Finding the pressure that gives MoP (WC type) the lattice parameter a I want

The question is at which pressure the lattice parameter a of MoP (WC type) reaches 3.1828 Å, within 0.0020 Å, and LDA calculations in CP2K are used to find it. Keep in mind that the available settings are limited to 0, 2.5, 5 and 10 GPa.

Starting at 0 GPa, the calculation yields 3.1961 Å. The value so far is too high, and since pressure usually shortens the lattice parameters, the next setting to try is 5 GPa, which gives 3.1709 Å. Following a linear estimate based on the last two runs, the target lies near 2.6 GPa. The nearest available choice, 2.5 GPa, gives 3.1831 Å. This is close enough to the target of 3.1828 Å, and the search ends after three runs.